### The biaxial strain in the (010) plane needed for a set mean nearest-neighbour distance of Sc3InO6 (Cm)

Which biaxial strain in the (010) plane brings the mean nearest-neighbour distance of Sc3InO6 (Cm) to 2.078 Å within 0.002 Å? PBE runs in Quantum ESPRESSO 7.5 decide it. The settings are limited to 0, +1.2, +2.4 and +3.6 %.

The first setting, 0 %, gives 2.055 Å.

Value too low. Because stretching a crystal usually moves its atoms apart, the search moves to +1.2 %. Result: 2.067 Å.

By a linear estimate the target lies at about +2.3 %. Next run at +2.4 %, the nearest setting: 2.077 Å.

This is within tolerance, and the search ends after three runs.